Our task is to find the pressure at which BaF2 (fluorite) has a band gap of 6.622 eV, within 0.020 eV. We shall do this by running LDA calculations in FLEUR. The crystal structures used here had already been relaxed with PBEsol, which is a different method. We are limited to a fixed set of settings here, namely 0, 2, 4, 6 and 8 GPa, so no other values can be chosen.

Our first calculation is at 0 GPa. The result is 6.575 eV. As the first run was made at an end of the range and fell short, there is just one direction left to explore. Trying 4 GPa gives 6.800 eV. The target lies between the results at 0 GPa and 4 GPa, so we try 2 GPa, which lies between them. It gives 6.697 eV. So no available setting is close enough. The target of 6.622 eV lies between the results of the neighbouring settings 0 GPa and 2 GPa, both outside the tolerance. We report 0 GPa as the closest, with 6.575 eV, and note that a straight line between the two results reaches the target at about 0.8 GPa.